**Matching a required substitution energy within cadmium-doped crystals**

Among 12 cadmium-doped crystals, which one has a substitution energy of 0.79 eV to within 0.10 eV? I find out by calculating candidates one by one with r2SCAN+D3(BJ)-ATM, in the unnamed plane-wave code. Earlier calculations give the following values of distance to the site's neighbours for the candidates.

\begin{tabular}{lrrr}
\hline
candidate & crystal structure & defect & mean distance to neighbours (Å) \\
\hline
MgCu2GeTe4 & I-42m & Cd-doped, cell of 32 atoms & 2.797 \\
Sc4In3N7 & C2/m & Cd-doped, cell of 28 atoms & 2.377 \\
AlAgS2 & P3m1 & Cd-doped, cell of 36 atoms & 2.608 \\
Al2GaInAsP3 & Cm & Cd-doped, cell of 48 atoms & 2.536 \\
ScSbO4 & I-4 & Cd-doped, cell of 48 atoms & 2.111 \\
GaAgO2 & Pna2\_1 & Cd-doped, cell of 32 atoms & 2.160 \\
KZn2BBr2O3 & R32 & Cd-doped, cell of 63 atoms & 2.163 \\
InCuTe2 & I-42d & Cd-doped, cell of 32 atoms & 2.816 \\
NbInO4 & P2/c & Cd-doped, cell of 24 atoms & 2.245 \\
GaAgSe2 & I-42d & Cd-doped, cell of 40 atoms & 2.612 \\
ZnCu2SiSe4 & Pmn2\_1 & Cd-doped, cell of 32 atoms & 2.630 \\
ZnGeO3 & R3c & Cd-doped, cell of 40 atoms & 2.106 \\
\hline
\end{tabular}

Among cadmium-doped crystals, a larger distance to the site's neighbours has mostly gone with a lower substitution energy in earlier results. I let this guide which candidate to try.

A first calculation, for Cd-doped ScSbO4, gives a substitution energy of 8.82 eV. The value exceeds the target. Next comes Cd-doped MgCu2GeTe4, with a larger distance to the site's neighbours of 2.797 Å, and it gives −0.04 eV. Since the result lies below the target, I choose a candidate with a smaller distance to the site's neighbours. It is Cd-doped ZnCu2SiSe4 (2.630 Å), and the result is 0.19 eV. The linear estimate through the last two points is a distance to the site's neighbours of 2.194 Å. The nearest candidate still open is Cd-doped KZn2BBr2O3, with 2.163 Å. The result is 0.81 eV. This crystal meets the target of 0.79 eV, so the search ends here.